To find a crystal among 9 films with (001) faces with an ionisation energy of 8.9 eV (within 0.2 eV), I calculated candidates one at a time using HSE06@PBE in GPAW. All calculations start from structures already relaxed with PBEsol.

The table below lists the band gap of each candidate, as known from earlier calculations.

```
candidate    crystal structure              film  band gap (eV)
NaClO4(001)               Cmcm            14.2 Å           7.57
KF(001)              rock salt             5.3 Å           7.06
YN(001)              rock salt             4.9 Å           1.78
SrCaSi(001)               Pnma            18.0 Å           0.64
Si(001)                   C2/m  17.3 Å, H-capped           1.35
ZrGeO4(001)             I4_1/a             7.9 Å           5.70
AgAsO2(001)                 C2             6.3 Å           3.53
LiF(001)             rock salt            10.0 Å           8.73
YGaO3(001)                C2/m            18.1 Å           3.25
```

For films with (001) faces, earlier results suggest that a larger band gap usually comes with a higher ionisation energy, so the choice follows that trend. First up is SrCaSi(001), which gives 2.7 eV. Since the result is below the target, I picked NaClO4(001), with a larger band gap of 7.57 eV, and got 9.0 eV. Close enough: this is the crystal that was wanted.